For Ta (bcc), the share of Ta replaced by Nb is adjusted until the calculated density of states near the Fermi level lies within 0.004 states/eV per atom of 1.339 states/eV per atom. All runs use PBE in VASP. The set of permitted settings is restricted to 0, 25, 50 and 75 %.

Run 1: at 50 %, result 1.373 states/eV per atom.

Result above target, direction unknown. Second run at 75 %: 1.392 states/eV per atom.

A straight line through the two most recent runs puts the target at roughly 5 %. The next run uses 0 %, the closest possible setting, and yields 1.311 states/eV per atom.

From the last two runs a linear estimate gives about 26 %, so the next run is at 25 %, the nearest setting to it. It returns 1.341 states/eV per atom.

The result lies within the tolerance, so the search ends here.